At which biaxial strain in the (0001) plane does the density of LaIr3Si2 (P6/mmm) come to 12.85 g/cm³, within 0.03 g/cm³? This was determined from PBE calculations in VASP 6.6.1. Within this study, runs can be made at -3, -2, -1 and 0 % and at no other setting.

A first calculation at -1 % results in 12.68 g/cm³. At this stage the result was too low. It is known that stretching a crystal usually lowers its density, so -2 % was chosen next, giving 12.85 g/cm³. The result agrees with the target of 12.85 g/cm³ within the tolerance, so the search stopped here.